For ZrInC2 (P2/m), the share of Zr replaced by Hf giving a lattice parameter c of 8.252 Å within 0.004 Å is located by calculations with PET-OMAD-S in UPET. Runs can be performed at 0, 33.3, 66.7 and 100 %, and at no other setting.

Starting at 100 %, the calculation returns 8.173 Å. The first run used the extreme setting at one end of the available range, and its value was already too low. Only settings on one side of it could therefore raise the value, and the next run used 33.3 %, which gave 8.226 Å. A linear estimate based on the last two runs points to about 1 %, and the nearest available setting, 0 %, yields 8.253 Å. The result agrees with the target of 8.252 Å within the tolerance, so no further runs were made.